**Finding a crystal with a wanted density of states near the Fermi level among crystals of the Cu3Au type**

We want to find, among 13 crystals of the Cu3Au type, one with a density of states near the Fermi level of 0.33 states/eV per atom give or take 0.03 states/eV per atom. Each candidate is calculated in turn using Quantum ESPRESSO with PBEsol. From earlier calculations, the mean nearest-neighbour distance of every candidate is already known:

```
candidate  mean nearest-neighbour distance (Å)
Mg3In                                     3.15
TaRh3                                     2.72
InPt3                                     2.82
CuHg3                                     3.00
Li3As                                     2.77
LiPt3                                     2.70
FePt3                                     2.73
MgHg3                                     3.12
TiPd3                                     2.74
MnAl3                                     2.70
MgCd3                                     3.08
V3Zn                                      2.64
MnPd3                                     2.73
```

Previous results for crystals of the Cu3Au type show density of states near the Fermi level mostly decreasing as mean nearest-neighbour distance increases, so the candidates are chosen with that in mind. For MnPd3, the first candidate, we get 0.97 states/eV per atom. Too high, so we pick a candidate with a larger mean nearest-neighbour distance. MgCd3 has 3.08 Å and gives 0.37 states/eV per atom. Drawing a straight line through the two latest results, we expect the target near a mean nearest-neighbour distance of 3.10 Å. The closest remaining candidate is MgHg3 (3.12 Å), which gives 0.34 states/eV per atom. This is the crystal we were looking for, and the search ends here.